**Finding the share of Sb replaced by Bi that gives Sb2Te3 (single layer) the wanted lattice parameter a**

For Sb2Te3 (single layer), we search for the share of Sb replaced by Bi that gives a lattice parameter a of 4.319 Å, with a tolerance of 0.006 Å. The calculations use PBE in CP2K 2026.2. Calculations are limited to this set: 0, 25, 50, 75 and 100 %.

The first run, at 75 %, gives 4.401 Å.

Too high so far. To see which way the value moves, we try 25 % and get 4.347 Å.

The last step went the right way but not far enough, so we go further, to 0 %. That gives 4.318 Å.

This is within the tolerance of the target, so the search stops here.